The aim is the strain along [110] under uniaxial stress at which ZrO2 (P4_2/nmc) has a minimum direct gap of 4.078 eV, to within 0.004 eV. Calculations use PBEsol in VASP. Runs are restricted to -2.25, -1.5, -0.75 and 0 %, and the search is confined to these settings.

The first run, at 0 %, gives 4.095 eV.

The opening run, at the extreme setting, gave a value above the target. That leaves settings on a single side, and -0.75 % came next, with a result of 4.076 eV.

This is within the tolerance. The search is complete after two runs.

An exact 4.078 eV would lie at roughly -0.671 %, interpolating between the runs.